Target: a lattice parameter c of 12.94 Å for Sc2Al2InN5 (R-3m), within 0.01 Å. Variable: share of Al replaced by Ga. Method: SevenNet-l3i5 in SevenNet 0.13.0. The settings at which a run can be performed are 0, 25, 50, 75 and 100 %, and no intermediate values are available.

Starting point: 100 %, with a result of 12.99 Å. The first run used the outermost setting and gave a value that is too high. Only settings on one side remain, so the next run uses 50 %. It gives 12.94 Å. The value is within the tolerance. The search ends.